# The biaxial strain in the (11-20) plane at which MnNiP (P-62m) reaches a given density

This part of the data set asks at which biaxial strain in the (11-20) plane the density of MnNiP (P-62m) reaches 7.37 g/cm³, within 0.01 g/cm³. The answer comes from calculations with PBEsol in VASP 6.6.1. The data set contains runs for -1.6, -0.8, 0, +0.8 and +1.6 %, and for no other settings.

The first setting tried is 0 %, and the result is 7.31 g/cm³. At this point the value is too low. The search continues on the side given by the fact that stretching a crystal usually lowers its density, which leads to -1.6 % and a result of 7.43 g/cm³. A linear estimate from the last two runs gives about -0.80 %. The next run is therefore at -0.8 %, the nearest available setting, and the result is 7.37 g/cm³. That lies close enough to the target of 7.37 g/cm³, so no further runs are needed.